Target: a volume per atom of 18.824 Å³ for Cu2O (Pn-3m), within 0.300 Å³. To get there, the share of Cu replaced by Ag is changed and each run is calculated in MACE with MACE-MPA-0. Calculations are limited to 0, 25, 50, 75 and 100 %.

Starting at 50 %, the calculation gives 15.766 Å³. The value is below the target. To learn the direction, 0 % is tried next and gives 13.175 Å³. Wrong direction. The next run goes to the other side, 75 %, and gives 17.235 Å³. The last step went the right way but not far enough. Further on, at 100 %, the value is 18.822 Å³. This meets the target of 18.824 Å³. Search ends.